### Tuning the density of AlP (zinc blende) by varying the share of Al replaced by In

This section finds the share of Al replaced by In that gives AlP (zinc blende) a density of 3.576 g/cm³, within 0.100 g/cm³. All runs used PBE as implemented in VASP. Only 0, 25, 50, 75 and 100 % are available as settings for the runs.

Starting at 100 %, we obtain 4.576 g/cm³. The result of the first run was too high. That run used a setting at the end of the range, so only one side was left to search. With 50 %, the value was 3.610 g/cm³. The result is close enough to 3.576 g/cm³, so no further runs were needed.